Which of 17 films with (100) faces has a work function of 4.36 eV, within 0.08 eV? Candidates are run in turn with LDA in GPAW 26.7.0.

The mean nearest-neighbour distance of each candidate is known from earlier calculations and is listed below.

| candidate | crystal structure | film | mean nearest-neighbour distance (Å) |
|---|---|---|---|
| Nb2W3Mo2(100) | C2/m | 14.8 Å | 2.673 |
| Nb2NiW3(100) | – | 10 Å, Ni at the surface | 2.595 |
| VO2(100) | P4_2/mnm | 9.1 Å | 1.810 |
| CaZnBeGe2(100) | P4/nmm | 8.1 Å | 2.475 |
| PdSe2(100) | Pa-3 | 9.3 Å | 2.439 |
| NbAs2(100) | C2/m | 12.1 Å | 2.591 |
| Al5Co2(100) | C2/m | 11.1 Å | 2.412 |
| PtIrGe2(100) | Pmn2_1 | 5.5 Å | 2.425 |
| HfTaSi4(100) | Pmma | 3.6 Å | 2.465 |
| HfSi(100) | Pnma | 17.0 Å | 2.534 |
| NiGe(100) | Pnma | 7.9 Å | 2.322 |
| NiAs2(100) | Pnnm | 7.0 Å | 2.254 |
| ZrSiS(100) | P4/nmm | 5.3 Å | 2.519 |
| Mn3P2Te(100) | – | 8 Å, Te at the surface | 2.301 |
| K2NiAs2(100) | Cmcm | 12.8 Å | 2.645 |
| Al4CuRh(100) | I422 | 11.9 Å | 2.474 |
| Nb2W2Mo(100) | C2/m | 19.4 Å | 2.643 |

In earlier results for films with (100) faces, mean nearest-neighbour distances and work functions mostly moved in opposite directions: a larger mean nearest-neighbour distance, a smaller work function. This trend guides the selection here.

1. Run 1: NiGe(100), 4.88 eV.
2. Too high. Moving to a larger mean nearest-neighbour distance, HfTaSi4(100) (2.465 Å) is calculated and yields 4.62 eV.
3. A straight line through the two latest points meets the target near a mean nearest-neighbour distance of 2.608 Å, so Nb2NiW3(100) (2.595 Å) is chosen. Result: 4.17 eV.
4. A straight line through the last two results puts the target at a mean nearest-neighbour distance of about 2.540 Å. Of the remaining candidates, HfSi(100) (2.534 Å) is nearest. It gives 3.08 eV.
5. The result for HfSi(100) moved away from the target, against the rule of thumb. Mean nearest-neighbour distance is therefore not the only factor. The search continues. Since the result is below target, Al4CuRh(100) is chosen for its smaller mean nearest-neighbour distance of 2.474 Å. It gives 4.41 eV.

This is the crystal that was looked for, and the search ends.